# Locating a crystal with a chosen band gap among crystals that contain silicon

Using PBE in CP2K, we went through 12 crystals that contain silicon one candidate at a time, looking for one with a band gap of 1.9 eV, within 0.1 eV. Before the calculations reported here, each structure was relaxed with PBEsol. The mean atomic mass is already known for every candidate and is listed below.

| candidate | mean atomic mass (u) |
|---|---|
| Ba6SiSnO10 (I-42m) | 63 |
| HfSiGe2O8 (P2/m) | 40 |
| HfSiSn2O8 (I-4) | 48 |
| Zr2HfSi2GeN8 (Cm) | 43 |
| NiSi (P2_13) | 43 |
| SiO2 (C2) | 20 |
| Si5Ge (Pm) | 36 |
| HfSi5C6 (P3m1) | 33 |
| Co3PtSi4 (Amm2) | 61 |
| CuSiSb2 (P4/mmm) | 84 |
| ZrSi3Ge5Pb (Imm2) | 75 |
| SiC (zinc blende) | 20 |

We are guided by earlier results for crystals that contain silicon, in which a higher mean atomic mass mostly came with a smaller band gap. We begin with SiO2, whose band gap comes out at 5.7 eV. Since the value is too high, the next candidate should have a higher mean atomic mass. We chose Ba6SiSnO10, with 63 u, and found 1.9 eV. This is close enough to 1.9 eV to satisfy the tolerance, and we take this crystal as the result.